This section searches 8 crystals of space group Pmc2_1 for a band gap of 0.773 eV, with a tolerance of 0.050 eV. The calculations use RPBE in GPAW 26.7.0 and proceed candidate by candidate. Before these calculations, the structures were relaxed with PBEsol.

The candidates and their known mean atomic masses appear in the table.

```
candidate   mean atomic mass (u)
Al2AsP                        40
MnNiSeS                       56
AlBPN                         21
NbIr2MoSi2                   105
TaIr2MoSi2                   120
AlBSbN                        43
ZnCdSeS                       72
AlBAsN                        32
```

Among crystals of space group Pmc2_1, a higher mean atomic mass has in earlier results mostly gone together with a smaller band gap. The search draws on this tendency.

The first candidate is AlBSbN. Its band gap comes out as 0.000 eV. Since the value is too low, the next candidate should have a lower mean atomic mass. For AlBPN (21 u), the result is 0.807 eV. This meets the target of 0.773 eV within the tolerance. The crystal sought has been found after two runs.